The aim was to find which of 10 crystals of space group Pmmm had a density of states near the Fermi level of 0.625 states/eV per atom, within 0.030 states/eV per atom. The density of states near the Fermi level was calculated with RPBE in SIESTA, one candidate at a time. The crystal structures had been relaxed beforehand with PBE. For all candidates, the mean atomic mass had been known in advance:

```
candidate,mean atomic mass (u)
HfTaNb2Si4,82.2
HfAlB4,41.5
MnZnPd2,83.3
Fe2CoNi,57.3
ZrAlB4,26.9
ScAlB4,19.2
NiPtW2,155.4
Zr2HfTaSi4,81.8
NbAlB4,27.2
TiAlB4,19.7
```

The choice of candidates followed earlier results for crystals of space group Pmmm, in which a higher mean atomic mass mostly came with a higher density of states near the Fermi level.

The first candidate was ZrAlB4, with a density of states near the Fermi level of 0.158 states/eV per atom. The result fell short of the target, and MnZnPd2, whose mean atomic mass was 83.3 u, was chosen for its higher mean atomic mass. It gave 0.305 states/eV per atom. A result that low called for a higher mean atomic mass. The next candidate, NiPtW2, with a mean atomic mass of 155.4 u, gave 0.828 states/eV per atom. After three runs, the search was closed with no crystal found. The guiding rule and the earlier results placed the mean atomic mass of the wanted crystal between 83.3 u and 155.4 u. No candidate left to try lay in this interval. The nearest value obtained was 0.828 states/eV per atom, for NiPtW2.